For W3MoSeS7 (P3m1), the task is to find the biaxial strain in the (0001) plane at which the mean nearest-neighbour distance equals 2.4302 Å to within 0.0010 Å. The runs below are PBE+D3(BJ) calculations done in the unnamed plane-wave code. The set of allowed settings is limited to -1, 0, +1 and +2 %.

A first calculation at 0 % yields 2.4167 Å.

To correct a value that is too low, we use the fact that stretching a crystal usually moves its atoms apart. This leads to +2 %, and the run gives 2.4303 Å. That is close enough to 2.4302 Å, and no further runs are needed.